The strain along [0001] under uniaxial stress at which Cu2TeSe (P-6m2) reaches a target volume per atom

Which strain along [0001] under uniaxial stress yields a volume per atom of 18.01 Å³ (within 0.01 Å³) for Cu2TeSe (P-6m2)? We answer with PBEsol calculations in the unnamed plane-wave code. Runs are possible at -1.6, -0.8, 0, +0.8 and +1.6 %, and at no other setting.

We start at +1.6 % and obtain 18.12 Å³. We know that stretching a crystal usually gives it more volume. With the current value too high, this points to 0 %, which yields 18.05 Å³. The last two runs, joined by a straight line, reach the target near -0.91 %. The run at -0.8 %, the nearest setting, returns 18.01 Å³. That is close enough to the target 18.01 Å³, and the search ends. It takes three runs in total.

The following table collects the runs in the sequence in which they are carried out.

```
strain (%)	volume per atom (Å³)
1.6	18.12
0	18.05
-0.8	18.01
```